This search looks for the biaxial strain in the (100) plane that brings the volume per atom of Al3GaSb3As (Cm) to 27.7 Å³ within 0.1 Å³, using UPET with PET-OMAD-S. The settings available for a run are -2, -1, 0, +1 and +2 %, and nothing in between.

Running at -2 % first, we obtain 26.6 Å³. So far the value is too low, and stretching a crystal usually gives it more volume. That points to -1 % as the next setting, and it gives 27.0 Å³.

A linear estimate from the last two runs suggests +0.8 %. The nearest setting on offer is +1 %, and it gives 27.8 Å³. The result falls within the tolerance, which completes the search.

Every run so far appears in the table below, in the order in which it was made.

| strain (%) | volume per atom (Å³) |
|---|---|
| -2 | 26.6 |
| -1 | 27.0 |
| 1 | 27.8 |